One candidate at a time, PBE calculations in Quantum ESPRESSO are used to find which of 14 crystals of space group Cmcm reaches a band gap of 1.16 eV, to within 0.06 eV. Earlier calculations give the formation energy of all candidates. They are collected in the following table.

```
candidate   formation energy (eV/atom)
Ta3N5                            −1.09
BaSi6                            −0.09
ZnSn2O5                          −1.50
SrCuBiSe3                        −0.85
YRe2GeC                          −0.30
SrCaTi2O6                        −3.14
CuS                              −0.20
CsAu2Br3                         −0.67
NaHf2CuSe5                       −1.17
LaMnSi2                          −0.61
K2AgSb                           −0.42
TiNi                             −0.40
InPb2N                            0.41
Si3Ge                             0.02
```

Previous results show that, for crystals of space group Cmcm, the formation energies and band gaps mostly move in opposite directions: a higher formation energy goes with a smaller band gap. The choice was made accordingly.

For Ta3N5, taken first, the band gap is found to be 1.27 eV. The value exceeds the target. A higher formation energy is chosen, that of SrCuBiSe3 (−0.85 eV/atom), giving 1.11 eV. The crystal sought is therefore this one. No further candidates were examined.